## Adjusting the volume per atom of Fe3Ni5Pt4 (Amm2) by biaxial strain in the (010) plane

The aim is to find the biaxial strain in the (010) plane at which the volume per atom of Fe3Ni5Pt4 (Amm2) reaches 12.59 Å³, within 0.04 Å³. This is determined by calculations with PBEsol in VASP. The set of admissible settings is restricted to 0, +1.5, +3 and +4.5 %.

A first calculation is carried out at 0 %. It gives 12.38 Å³. At this stage the result is too low. It is known that stretching a crystal usually gives it more volume. The search therefore moves to +1.5 %, where the calculated value is 12.60 Å³. The deviation from 12.59 Å³ is within the tolerance. The search is therefore complete after two runs. The setting at which the value would equal 12.59 Å³ exactly is, by interpolation, about +1.43 %.